The question addressed is which strain along [001] under uniaxial stress brings the band gap of AlInSbP (Pmm2) to 0.64 eV, within 0.01 eV. Answers are obtained from G0W0@LDA calculations carried out in ABINIT. All structures were first relaxed using PBEsol, and the present calculations were performed on these relaxed structures. Calculations are available only at the following settings: -3, -2, -1 and 0 %.

A first calculation is made at 0 % and returns 0.51 eV. The initial calculation was made at an extreme setting and produced a value below the target. This leaves only settings on one side, and the search proceeds to -2 %, for which the result is 0.59 eV. A linear estimate from the two latest runs gives approximately -3.3 %. The nearest available setting is -3 %, where the result is 0.63 eV. The result lies within the tolerance, so the search is concluded.